The task is to find the biaxial strain in the (0001) plane that brings the density of Zr3Si3N8 (R3) to 4.712 g/cm³. A deviation of up to 0.020 g/cm³ is accepted. We use PET-OMat-S in UPET 0.3.1. We can compute results at -2.4, -1.2, 0, +1.2 and +2.4 %, and at no other setting.

A first run at 0 % gives 4.628 g/cm³.
The current result is too low. Because stretching a crystal usually lowers its density, the search turned to -1.2 %, which gave 4.711 g/cm³.
The result lies within the tolerance. No further runs are needed.